Among 11 crystals of four elements, one with a minimum direct gap of 7.76 eV (tolerance 0.20 eV) is sought. The minimum direct gap is calculated candidate by candidate using PBE0 in the unnamed code. These calculations start from structures that had already been relaxed with r2SCAN. The candidates are listed below with their mean atomic mass, which is already known.

| candidate | structure | mean atomic mass (u) |
|---|---|---|
| Li2La2Si3O10 | I4/mmm | 31.5 |
| Sc2GeTe3Se | Imm2 | 89.2 |
| YSc2Ga2N5 | Imm2 | 38.8 |
| La2Ag2Si3O10 | I4/mmm | 43.4 |
| CaMgSi2O6 | C2/c | 21.7 |
| CdHgSeS | Pmm2 | 106.0 |
| GaInCu2Se4 | I-4 | 78.4 |
| Ba4Zr3HfO12 | P4/mmm | 59.7 |
| Sr2LiReO6 | Fm-3m | 46.4 |
| Zn2CdSe2S | P3m1 | 72.2 |
| GaInCu2O4 | C2/m | 47.0 |

For crystals of four elements, previous results suggest that the minimum direct gap is mostly smaller when the mean atomic mass is higher, and the candidates are chosen with this in mind.

The first candidate is Zn2CdSe2S, with a minimum direct gap of 2.89 eV.

This is too low, so a crystal with a lower mean atomic mass is tried next: CaMgSi2O6, whose mean atomic mass is 21.7 u. It gives 7.76 eV.

With this result the crystal sought has been found, and the search ends.